The target is a lattice parameter a of 3.6977 Å for NbAl6W (P4/mmm), with a tolerance of 0.0060 Å. The setting varied is the pressure. Each run uses PBEsol in the unnamed plane-wave code. Runs were possible only at the settings 0, 4, 8, 12 and 16 GPa.

At 8 GPa, the calculation yields 3.7502 Å. The value obtained so far is too high. Since pressure usually shortens the lattice parameters, the search moves to 16 GPa. This run gives 3.6970 Å. The tolerance is met, and the search stops after two runs.